We want the biaxial strain in the (0001) plane that brings the mean nearest-neighbour distance of GaGe2SbTe5 (P3m1) to 2.9246 Å. A deviation of up to 0.0008 Å is accepted. The runs use rev-vdW-DF2, in VASP 6.6.1. We can only run the calculations at -1.5, -1, -0.5 and 0 %.

To begin, we take 0 %. This yields 2.9293 Å. The current value is too high. It is known that stretching a crystal usually moves its atoms apart. This points towards -1 %, which gives 2.9187 Å.

From the last two runs, a linear estimate gives roughly -0.44 %. The closest setting we can use is -0.5 %. There the value is 2.9241 Å. That lies within the tolerance. The search is complete after three runs.